The density of GaAlN2 (P4/mmm) is to be brought to 6.253 g/cm³, within 0.020 g/cm³, by choosing the pressure. The calculations use VASP 6.6.1 with PBEsol. Calculations can be done at 0, 5, 10 and 20 GPa and at no other setting.

Starting at 0 GPa, the result is 5.834 g/cm³. It is known that pressure raises the density. With the current value too low, the search continues at 5 GPa, which yields 5.948 g/cm³.

The last two runs, joined by a straight line, point to about 18.4 GPa. At 20 GPa, the nearest setting available, the result is 6.253 g/cm³. The result lies close enough to 6.253 g/cm³, so the search stops after three runs.